**Finding the biaxial strain in its plane at which Sn3Se2S4 (single layer) reaches a wanted band gap**

We look for the biaxial strain in its plane at which Sn3Se2S4 (single layer) has a band gap of 1.369 eV (to within 0.004 eV), using r2SCAN in GPAW. Runs can be performed at 0, +0.75, +1.5 and +3 %, but not at any intermediate setting.

The first calculation, at 0 %, yields 1.344 eV. Our first choice was an extreme setting, and its result was too low. All remaining candidates therefore lie on one side, and +0.75 % comes next, with a result of 1.367 eV. This lies within the tolerance, which completes the search.